We determine the thickness of a film with (10-11) faces for which the work function of Ba2P (R-3m) equals 2.03 eV within 0.03 eV, and we do so by running MS2 calculations in GPAW 26.7.0. Before these calculations, we relax the crystal structures with PBEsol. Our runs are limited to the settings 3.9, 7.8, 11.7 and 15.6 Å.

The first run, at 11.7 Å, gives 1.93 eV. Because the result is too low and one run gives no direction, we add a run at 15.6 Å, which yields 1.92 eV.

We are moving away from the target, so the next run uses 3.9 Å, on the other side, and gives 2.43 eV. Since the results at 3.9 Å and 11.7 Å bracket the target, we choose 7.8 Å, which lies between them, and obtain 2.04 eV. Since the value is within the tolerance, the search ends.

Here are all the runs described above, listed from first to last:

```
thickness (Å)	work function (eV)
11.7	1.93
15.6	1.92
3.9	2.43
7.8	2.04
```